The goal is a volume per atom of 9.414 Å³ for TiMo3N4 (P2/m), within 0.010 Å³. We vary the biaxial strain in the (100) plane and calculate each setting with PBEsol in VASP 6.6.1. We pick the answer from -2.4, -1.6, -0.8 and 0 %, because those are the only settings we can run.

We start at 0 % and get 9.693 Å³. With the value too high, we turn to -1.6 %, because stretching a crystal usually gives it more volume. This run gives 9.499 Å³.

A straight line through the last two points meets the target at roughly -2.30 %. At -2.4 %, the nearest setting, we get 9.409 Å³. That is close enough to the target of 9.414 Å³, and the search ends.